## Dependence of the density of LiBiS2 (P4/mmm) on biaxial strain in the (001) plane

At which biaxial strain in the (001) plane does the density of LiBiS2 (P4/mmm) come to 5.243 g/cm³, within 0.010 g/cm³? This is determined from PBE calculations carried out in VASP. The set of settings at which runs are possible is limited to 0, +0.75, +1.5 and +2.25 %.

At 0 %, the first calculation yields 5.316 g/cm³. The current value is too high. It is known that stretching a crystal usually lowers its density. The search therefore moves to +1.5 %, which yields 5.179 g/cm³. A straight line through the last two runs reaches the target at about +0.80 %. The nearest available setting, +0.75 %, gives 5.247 g/cm³. This run satisfies the target of 5.243 g/cm³: +0.75 % gives 5.247 g/cm³. The search required three runs.